To find the pressure that gives Ta2Co3Mo3 (Amm2) a lattice parameter a of 4.416 Å (within 0.004 Å), I ran a series of EAM calculations in LAMMPS. The set of settings is fixed at 0, 3, 6 and 9 GPa, and runs outside that set are not possible.

At 0 GPa the result is 4.466 Å. So far the result is too high, and because pressure usually shortens the lattice parameters, the search moves to 3 GPa. That run gives 4.439 Å.

A straight line through the last two runs reaches the target at about 5.6 GPa. The nearest available setting is 6 GPa, which gives 4.415 Å. That falls within the tolerance around the target, which ends the search.

To keep track, this table collects each run mentioned above in chronological order.

| pressure (GPa) | a (Å) |
|---|---|
| 0 | 4.466 |
| 3 | 4.439 |
| 6 | 4.415 |